The aim here is to find the pressure at which the lattice parameter a of VGeSnC (R3m) reaches 3.1230 Å, within 0.0060 Å. Calculations with rev-vdW-DF2 in VASP 6.6.1 provide the answer. Runs are available at 0, 2, 4 and 8 GPa and at no other settings.

The first run, at 4 GPa, gives 3.0821 Å. So far the result is too low. Physics offers a guide here: pressure usually shortens the lattice parameters. Following that hint, the next run uses 0 GPa and yields 3.1417 Å. A linear estimate from the last two runs points to roughly 1.3 GPa, so the next run uses the nearest available setting, 2 GPa, and yields 3.1103 Å. Settings 0 GPa and 2 GPa sit next to each other in the available range, and the target of 3.1230 Å falls between their results. Neither is close enough to count, however. The best that can be offered is 2 GPa, which gives 3.1103 Å, together with a linear estimate of about 1.2 GPa for where the target would be reached.